The question was which of these 10 crystals of three elements reaches an effective hole mass of 2.2 mₑ, give or take 0.1 mₑ. I worked through them one by one with GLLB-SC in GPAW. The atomic positions and cells were taken from a prior PBE relaxation.

For each candidate, the minimum direct gap is known from calculations done before:

\begin{tabular}{lrr}
\hline
candidate & structure & minimum direct gap (eV) \\
\hline
GaInN2 & Pmn2\_1 & 1.02 \\
Hf3SnO8 & Cmmm & 5.38 \\
SiC5N8 & I-4 & 2.06 \\
HfSn3O8 & Pmmm & 3.46 \\
Al3InAs4 & P-43m & 2.14 \\
ZnGeO3 & R3c & 2.96 \\
InPS4 & I-4 & 4.13 \\
Ga3InN4 & Pc & 1.89 \\
ZnCdTe2 & R3m & 1.19 \\
CdPbTe2 & R3m & 2.06 \\
\hline
\end{tabular}

The choice was guided by earlier results on crystals of three elements: those with a larger minimum direct gap mostly also have a larger effective hole mass.

The first candidate was Ga3InN4. Its effective hole mass is 0.4 mₑ. Too low. Next I took InPS4, whose minimum direct gap is larger (4.13 eV), and got 1.0 mₑ. That was too low. I tried Hf3SnO8 next, with a minimum direct gap of 5.38 eV, which is larger, and found 2.2 mₑ. So this one fits, and I did not need to look further.